Calculations with PBEsol in the unnamed plane-wave code were run on 12 crystals of space group R3m, one at a time, to find one whose minimum optical phonon frequency reached 42 cm⁻¹ within 4 cm⁻¹. The table below records the volume per atom of the candidates, taken from earlier calculations.

| candidate | volume per atom (Å³) |
|---|---|
| InAgSn | 22.6 |
| Si2GeN4 | 8.8 |
| Al4GaN5 | 10.7 |
| Al4GaBiAs4 | 24.4 |
| Ga7Sb2As4P | 23.9 |
| Ga4In3Sb7 | 31.2 |
| Ga3In2Sb5 | 31.0 |
| AlN | 10.5 |
| Sc2AlIn2N5 | 11.2 |
| In4CdSb4S | 32.8 |
| Ga4In3As7 | 25.0 |
| Ga4In3P7 | 22.3 |

Guide for the choice: in earlier results for crystals of space group R3m, those with a larger volume per atom mostly had a lower minimum optical phonon frequency. First candidate: Al4GaN5. Its minimum optical phonon frequency came out as 109 cm⁻¹. Too high, so a crystal with a larger volume per atom was taken next: InAgSn (volume per atom 22.6 Å³). It gave 42 cm⁻¹. Its result lay within the tolerance, so this was the crystal looked for. The search ended after two runs.